For GaBAsP (R3m), the biaxial strain in the (0001) plane is sought at which the band gap comes to 1.49 eV (within 0.02 eV). Calculations with HSE06 in VASP were used for this. Apart from -1.2, 0, +1.2 and +2.4 %, no settings are accessible to the runs.

A first calculation was made at 0 %, giving 1.39 eV. The value is below the target. Since a single run does not show which way to go, a second one was made at +2.4 %, giving 1.59 eV.

The linear estimate based on the last two points is about +1.2 %. Since +1.2 % is the nearest setting that can be used, it was run next and yields 1.50 eV. This falls within the tolerance, so the search is complete after three runs.